An effective hole mass of 1.754 mₑ, within 0.003 mₑ, is targeted for HfO2 (Pca2_1) by varying the strain along [100] under uniaxial stress. All runs were made in CP2K 2026.2 with PBEsol. Calculations can be carried out at -2, -1, 0, +1 and +2 % only.

Starting at 0 %, the result is 1.777 mₑ. The value is above the target. Since a single run does not show which way to go, a second one was made at −2 %, giving 1.753 mₑ. This falls within the tolerance, so the search is complete after two runs.